# Finding the strain along [100] under uniaxial stress that gives ScNbO4 (Cmmm) a chosen minimum direct gap

Here we search for one setting. What strain along [100] under uniaxial stress brings the minimum direct gap of ScNbO4 (Cmmm) to 2.197 eV? We accept any result within 0.005 eV. The runs use Quantum ESPRESSO 7.5 with PBEsol. Keep in mind that we cannot pick any setting we like. Runs exist for -1.6, -0.8, 0, +0.8 and +1.6 % and nothing else.

Our starting point is -0.8 %. There the value is 2.260 eV. That is too high. One run does not tell us which way to go. So we make a second run, at 0 %. It gives 2.235 eV. We moved toward the target but stopped short. The next run is at +0.8 %, further on. The result is 2.209 eV. We are closer, yet not there. Going further, to +1.6 %, we get 2.183 eV. Here we must stop. The results for +0.8 % and +1.6 % bracket the target of 2.197 eV. Yet both miss the tolerance, and there is no setting between them. We report +0.8 % as the closest, with 2.209 eV. Linear interpolation puts the target near +1.17 %.